Which of 12 crystals that contain hafnium has a band gap of 2.38 eV, within 0.20 eV? The band gap is calculated with PBEsol in PySCF, one candidate at a time. Structures were relaxed beforehand with r2SCAN.

The candidates and their known mean atomic mass:

| candidate | structure | mean atomic mass (u) |
|---|---|---|
| SrHfO3 | I4/mcm | 63 |
| HfRuSi | Pnma | 103 |
| Sr2HfGeO6 | Fm-3m | 52 |
| Sr2ZrHfO6 | Fm-3m | 54 |
| Sr2HfPbO6 | Fm-3m | 66 |
| Zr2HfS6 | P-3m1 | 61 |
| Sr2HfSnO6 | Fm-3m | 57 |
| HfPtSi | Pnma | 134 |
| HfSi | Pnma | 103 |
| Ba2HfTiO6 | Fm-3m | 60 |
| HfIrSi | P-62m | 133 |
| HfZnN2 | P3m1 | 68 |

The mean atomic mass serves as a guide here, since earlier results for crystals that contain hafnium show that a higher mean atomic mass mostly comes with a smaller band gap.

Starting with HfPtSi, the band gap comes out at 0.00 eV. Since that is too low, HfSi, with a lower mean atomic mass of 103 u, is next. Result: 0.00 eV. The value falls short of the target, so the next candidate has a lower mean atomic mass. SrHfO3, at 63 u, gives 4.04 eV. The value exceeds the target, so the next candidate has a higher mean atomic mass. HfZnN2, at 68 u, gives 2.32 eV. This crystal matches the target value 2.38 eV, so the search stops after four runs.